## Finding the pressure at which W2Mo3 (R-3m) reached a chosen mean nearest-neighbour distance

For W2Mo3 (R-3m), we looked for the pressure at which the mean nearest-neighbour distance was 2.6836 Å, give or take 0.0010 Å. We ran PBEsol in VASP at one setting after another. We could only run calculations at 0, 2.5, 5 and 10 GPa, so we limited the search to these settings.

We began with a run at 0 GPa, which gave 2.6915 Å.

At this point the value was too high. We knew that pressure usually brings the atoms closer together, so we chose 2.5 GPa as the next setting, on the side that this pointed to. It gave 2.6842 Å.

This was within the tolerance, so the search stopped here.